To find the biaxial strain in the (100) plane that brings the strain normal to the plane of Na2CoGeO4 (Pmn2_1) to 0.7 % (tolerance 0.1 %), we ran a series of PBEsol calculations in VASP. Only the settings -2, -1, +1 and +2 % are accessible in the present set of runs.

We started at -2 %, which gives 1.5 %.

At this stage the result was too high. It is known that a crystal that is stretched in a plane usually gets thinner across it, so +1 % was chosen next, giving -0.6 %.

At -1 %, the setting closest to the linear estimate of -0.9 %, the result is 0.7 %.

The result agrees with the target of 0.7 % within the tolerance, so the search stopped here.

A full record of the runs, kept in the order of execution, is given in the table below.

| strain (%) | normal strain (%) |
|---|---|
| -2 | 1.5 |
| 1 | -0.6 |
| -1 | 0.7 |